The aim is to identify, among 8 crystals of space group R3, a crystal with a minimum direct gap within 0.08 eV of 2.48 eV. The minimum direct gap is obtained with optB88-vdW in SIESTA for a single candidate at a time.

Earlier calculations provide the mean nearest-neighbour distance for every candidate. These values are given in the following table.

```
candidate   mean nearest-neighbour distance (Å)
Cd6Se5S                                    2.63
Li2TaNbO6                                  1.94
Ti2AgSbO6                                  2.00
Ni2P2Se3S3                                 2.23
LuAlGa2Se6                                 2.57
Zn2SiSnO6                                  1.89
LuAlGa2S6                                  2.41
Li2TaVO6                                   1.87
```

Within crystals of space group R3, earlier calculations show that a smaller minimum direct gap mostly accompanies a larger mean nearest-neighbour distance. Candidates are chosen with this in mind.

The search begins with LuAlGa2Se6. Its minimum direct gap is calculated to be 0.35 eV.

Being too low, this result points to a crystal with a smaller mean nearest-neighbour distance. The choice falls on Ti2AgSbO6 (2.00 Å), which yields 2.41 eV.

Its value lies within the tolerance, and this crystal is accordingly the one that was sought. The search required two runs.